Screening crystals of space group P-6m2 for a given maximum atomic spin moment

Among 8 crystals of space group P-6m2, which one has a maximum atomic spin moment of 0.714 μB, within 0.060 μB? PBE+D3(BJ) calculations in GPAW are run for one candidate at a time.

The table below gives the mean nearest-neighbour distance of every candidate. These values come from earlier calculations.

```
candidate	mean nearest-neighbour distance (Å)
NbFeAs2Cl2	2.4645
MnCdAsCl	2.6224
VAsSe4	2.5746
V2ReWS8	2.3696
FeSbS4	2.4766
VReSe2S2	2.4333
VW3S8	2.3922
NbReMo2S8	2.4124
```

Earlier results for crystals of space group P-6m2 show that a larger mean nearest-neighbour distance mostly goes with a larger maximum atomic spin moment. This guides the choice.

The search starts with VAsSe4. The result is 0.913 μB. That is too high. So the next candidate has a smaller mean nearest-neighbour distance: FeSbS4, with 2.4766 Å. It gives 1.779 μB. The result for FeSbS4 moved away from the target, against the rule of thumb. So the mean nearest-neighbour distance is not all that counts. The search goes on. Since the value exceeded the target, the next candidate was NbReMo2S8, with a smaller mean nearest-neighbour distance of 2.4124 Å. Its result was 0.333 μB. A straight line through the last two results puts the target at a mean nearest-neighbour distance of about 2.4293 Å. Of the candidates left, VReSe2S2 comes nearest, with 2.4333 Å. It gives 0.678 μB. This is the one that was looked for, with the target of 0.714 μB met.